I search for the thickness of a film with (11-20) faces that brings the electron affinity of Zn2Cd2SeS3 (R3m) to 3.255 eV ± 0.020 eV, calculating with HISS in the unnamed plane-wave code. I used structures that had already been relaxed with HSE06. Runs are available at 4, 6, 8 and 10 Å and at no other settings.

My first run is at 6 Å. It gives 3.497 eV. That is too high, and one run does not show which way to go, so I try 8 Å. It gives 3.660 eV. Since the last step went the wrong way, the next run is at 4 Å. The result is 3.267 eV. The value is close enough to 3.255 eV, so I end the search after three runs.